The aim of this search is to find the biaxial strain in the (001) plane at which the density of ZrN (rock salt) reaches 7.426 g/cm³, within 0.010 g/cm³. Each setting is checked by a calculation with r2SCAN in the unnamed plane-wave code. Runs are possible only at the following settings: -2.25, -1.5, -0.75 and 0 %.

The initial run is made at 0 % and returns 7.247 g/cm³. The value obtained so far is too low. Because stretching a crystal usually lowers its density, the search moves to -1.5 %, which gives 7.422 g/cm³. The result is within the tolerance, so the workflow accepts it and stops the search.